Among 11 crystals that contain aluminium, one with a formation energy of -3.119 eV/atom, within 0.100 eV/atom, is sought. Each candidate gets its own r2SCAN calculation in VASP 6.6.1.

Each candidate and its volume per atom, computed earlier:

| candidate | structure | volume per atom (Å³) |
|---|---|---|
| Al3Pt | P-6m2 | 15.56 |
| Al2InBN4 | P3m1 | 10.52 |
| ScAl2GaSb4 | Cm | 31.07 |
| AlGa7Sb4As4 | P3m1 | 25.89 |
| Al3Ru2 | I4/mmm | 13.54 |
| ScAl2GaO6 | Pmma | 9.34 |
| AlGa4InSb6 | Cm | 29.99 |
| LaTiAl2O6 | P-3m1 | 11.58 |
| Y3Sc2Al3N8 | Cm | 12.41 |
| Al3Pt | R-3m | 15.57 |
| Al3GaPN3 | Cm | 12.67 |

The choice follows earlier results for crystals that contain aluminium: those with a larger volume per atom mostly have a higher formation energy as well. A first calculation for AlGa7Sb4As4 gives -0.296 eV/atom. The value lies above the target. A smaller volume per atom is called for, and ScAl2GaO6, at 9.34 Å³, gives -3.043 eV/atom. That matches the target of -3.119 eV/atom within the tolerance. Search done after two runs.